At which thickness of a hydrogen-capped film with (110) faces does the band gap of C (diamond) reach 2.66 eV, within 0.01 eV? Calculations with HSE06@PBE in GPAW answer this. The crystal structures had been relaxed with PBEsol before these calculations. The possible settings are 3.8, 10.1, 16.4 and 22.7 Å. Values between them were not calculated.

The first run, at 16.4 Å, gives 2.69 eV. The value is too high. With only one run, the direction is unclear. A run at 3.8 Å gives 3.58 eV. The last run moved further from the target. The search turns to 22.7 Å. This yields 2.66 eV. The value is within the tolerance of the target, so the search stopped.

A full list of the runs follows. The table keeps the order in which they were made.

\begin{tabular}{lr}
\hline
thickness (Å) & band gap (eV) \\
\hline
16.4 & 2.69 \\
3.8 & 3.58 \\
22.7 & 2.66 \\
\hline
\end{tabular}